This entry records the search for the biaxial strain in the (0001) plane at which the minimum direct gap of Mg6TeSeS4 (P3) reaches 2.53 eV, within 0.01 eV. Each run is a PBEsol calculation performed in GPAW 26.7.0. Calculations are available only at the following settings: -3.6, -2.4, -1.2 and 0 %.

The first run, at 0 %, gives 2.62 eV.

At the extreme setting used first, the value was too high. This leaves only the settings on one side to be tried. The run at -1.2 % gives 2.58 eV.

From the last two runs, a linear estimate puts the target at about -2.7 %. Of the settings available, -2.4 % lies closest, and there the result is 2.53 eV.

The result is within the tolerance, so no further run is needed. In total, three runs were made.